## Pressure required for a target entropy at 298 K in NbAlRu2 (Heusler)

To find the pressure giving NbAlRu2 (Heusler) an entropy at 298 K of 24.90 J/(K·mol of atoms) (tolerance 0.08 J/(K·mol of atoms)), a series of PBEsol calculations was run in VASP. Only the settings 0, 3, 6, 9 and 12 GPa can be run.

The first run, at 12 GPa, gives 24.14 J/(K·mol of atoms). Run 1 was made at an extreme setting. Its result falls short of the target, which leaves the settings on one side as the only candidates. 6 GPa follows and yields 24.91 J/(K·mol of atoms). The result is within the tolerance, so no further runs are needed. Total: two runs.